# Finding the pressure at which CaFeSO (Cmc2_1) reaches a set density

At which pressure does the density of CaFeSO (Cmc2_1) reach 3.894 g/cm³, within 0.020 g/cm³? revTPSS calculations in VASP answer this. Only the settings 0, 2, 4 and 8 GPa can be computed.

Starting at 0 GPa, the value is 3.534 g/cm³.

The value so far is too low. Since pressure raises the density, the next run uses 4 GPa, which gives 3.717 g/cm³.

By a linear estimate the target lies at about 7.9 GPa. The run at 8 GPa, the nearest setting, gives 3.884 g/cm³.

The result lies close enough to 3.894 g/cm³, within the tolerance, and the search is complete.